Goal: find which of 16 crystals that contain silicon has a net spin moment per atom of 0.19 μB, within 0.04 μB. We calculate the net spin moment per atom one candidate at a time with PBE in SIESTA.

Below is the mean nearest-neighbour distance per candidate, as found in earlier calculations.

```
candidate,structure,mean nearest-neighbour distance (Å)
VPtSi,half-Heusler,2.523
Mn3FeSi4,R3,2.285
ZnCu2SiO4,P-3m1,1.877
Co7SiGe,P3m1,2.379
Hf3MoSi4,Pm,2.568
ZnFeCoSi,F-43m,2.509
Mn2NiSi,F-43m,2.461
PdMoSi,half-Heusler,2.569
CoRuSi2,P2_1,2.352
VCo4Si10,I4/mmm,2.340
TiVSi,half-Heusler,2.607
MnCoRuSi,F-43m,2.513
CoNi2RuSi4,Pm,2.329
Co5PdSiGe2,Amm2,2.330
VSi5C6,P3m1,1.909
Hf2RuSiN4,Pmmm,2.091
```

Earlier work on crystals that contain silicon suggests a rule of thumb: where the mean nearest-neighbour distance is larger, the net spin moment per atom is mostly larger too. We follow it here.

1. VCo4Si10 goes first and gives 0.05 μB.
2. Below target. Next is Mn2NiSi, with a larger mean nearest-neighbour distance (2.461 Å). Result: 0.95 μB.
3. A straight line through the last two results puts the target at a mean nearest-neighbour distance of about 2.359 Å. Of those left, CoRuSi2 (2.352 Å) is closest, and it gives 0.22 μB.

This one fits 0.19 μB within the tolerance, so the search ends here after three runs.